We have 11 crystals of space group Cmmm, and we want the one whose density of states near the Fermi level comes to 0.322 states/eV per atom, give or take 0.020 states/eV per atom. Each candidate gets its own HSE06 calculation in the unnamed plane-wave code.

We don't have to calculate the mean atomic mass. It is already known for all candidates:

```json
[
  {"candidate": "TiW", "mean atomic mass (u)": 116},
  {"candidate": "Ti4CN3", "mean atomic mass (u)": 31},
  {"candidate": "TaW", "mean atomic mass (u)": 182},
  {"candidate": "V5Ru", "mean atomic mass (u)": 59},
  {"candidate": "Zr3NbC4", "mean atomic mass (u)": 52},
  {"candidate": "TaRu", "mean atomic mass (u)": 141},
  {"candidate": "Hf4CN3", "mean atomic mass (u)": 96},
  {"candidate": "TiTaMo4", "mean atomic mass (u)": 102},
  {"candidate": "Zr4CN3", "mean atomic mass (u)": 52},
  {"candidate": "Zr4C3O", "mean atomic mass (u)": 52},
  {"candidate": "IrRuO4", "mean atomic mass (u)": 60}
]
```

Among crystals of space group Cmmm, earlier results show that a higher mean atomic mass mostly comes with a higher density of states near the Fermi level. This guides which candidate we try next. Starting with Zr4CN3, the density of states near the Fermi level is 0.237 states/eV per atom. As the result falls short of the target, IrRuO4, with a higher mean atomic mass of 60 u, is calculated next and gives 0.317 states/eV per atom. So this crystal is the one we wanted, and we are done.